A series of PBE calculations in the unnamed plane-wave code was undertaken to establish the pressure at which the volume per atom of SiO2 (P4_12_12) lies within 0.2 Å³ of 15.3 Å³. Only the settings 0, 1.5, 1.8, 4.2, 7.5 and 9 GPa are open to calculation in the present work.

The initial run was made at 7.5 GPa and produced 11.6 Å³.

Because pressure lowers the volume per atom, a value that is too low indicates which side of the range to pursue. The run at 4.2 GPa was chosen on that basis and yields 12.6 Å³.

As the last step did not go far enough, though in the right direction, the next setting was 1.5 GPa. It produced 14.1 Å³.

A straight line through the last two runs reaches the target at about -0.66 GPa. The nearest available setting is 0 GPa, which gave 15.3 Å³.

The tolerance is met, and the search is accordingly closed.